# Finding a crystal with a specified Young's modulus among crystals of space group P-43m

A Young's modulus of 489 GPa, with a tolerance of 3 GPa, is to be found among 12 crystals of space group P-43m. Each candidate is calculated separately with SevenNet-0 in SevenNet.

The following table lists the previously calculated mean nearest-neighbour distance of each candidate.

```
candidate   mean nearest-neighbour distance (Å)
GeSn4C3                                    2.27
Y4ZnP4O                                    2.28
TiSi3Ge4                                   2.45
Si5Ge3                                     2.39
ZnCd3S4                                    2.46
Na3LuCdSe4                                 2.77
ZnCd3Te4                                   2.76
Y4ZnAs4O                                   2.33
V4Fe4BiSb3                                 2.51
In4Bi3As                                   2.83
GeC7                                       1.61
Na3Li4AgS4                                 2.66
```

Since earlier results for crystals of space group P-43m show that a lower Young's modulus is mostly found together with a larger mean nearest-neighbour distance, the candidates were chosen accordingly.

1. The first candidate is ZnCd3S4, for which a Young's modulus of 48 GPa is obtained.
2. As the result is below the target, GeC7 was chosen next for its smaller mean nearest-neighbour distance (1.61 Å). This gives 490 GPa.

This is therefore the crystal that was being looked for, with the target of 489 GPa met within tolerance.